The task is to find, among 9 films that contain niobium, one whose density of states near the Fermi level is 0.427 states/eV per atom within 0.010 states/eV per atom. The density of states near the Fermi level comes from PBE calculations in VASP, run for one candidate at a time.

The mean nearest-neighbour distance of each candidate is already known from earlier calculations:

| candidate | crystal structure | film | mean nearest-neighbour distance (Å) |
|---|---|---|---|
| TaNb3N4(11-20) | P-6m2 | 6.0 Å | 2.0688 |
| Nb2SiN3(10-10) | P-3m1 | 7.4 Å | 1.9236 |
| NbVP2(010) | Imm2 | 6.6 Å | 2.4252 |
| ZrNbCN(110) | P4/mmm | 9.1 Å | 2.1878 |
| NbMoN2(11-20) | P-6m2 | 8.9 Å | 2.0999 |
| Nb3W(110) | Fm-3m | 9.2 Å | 2.7375 |
| NbVO4(100) | P-42_1m | 7.1 Å | 1.9035 |
| Ta2NbSiC2(110) | I4mm | 8.7 Å | 2.1951 |
| NbZn3(111) | – | 9 Å, Zn at the surface | 2.6269 |

The choice follows a trend seen in earlier results for films that contain niobium: those with a larger mean nearest-neighbour distance mostly have a higher density of states near the Fermi level as well.

1. I started with Nb3W(110) and got a density of states near the Fermi level of 1.085 states/eV per atom.
2. To bring the value down, the next candidate has a smaller mean nearest-neighbour distance: Nb2SiN3(10-10) (1.9236 Å). The result is 0.577 states/eV per atom.
3. That is too high, so the next pick has a smaller mean nearest-neighbour distance: NbVO4(100), with 1.9035 Å. It gives 0.425 states/eV per atom.

That is within the tolerance, so this crystal is the one being looked for.